At which biaxial strain in the (001) plane does Hf3TiSi8 (C222) reach a volume per atom of 16.264 Å³, within 0.040 Å³? We settle this with PBE calculations done in VASP. The setup allows runs at 0, +1, +2 and +3 % only, and nothing in between.

Our first calculation was done at 0 %. It gives 15.718 Å³. Our current value was too low. Physics helps here: stretching a crystal usually gives it more volume. That fixes the side of the next setting, +2 %, and the run there gave 16.245 Å³. The value is within the tolerance, and we stopped the search at this point, after two runs in total.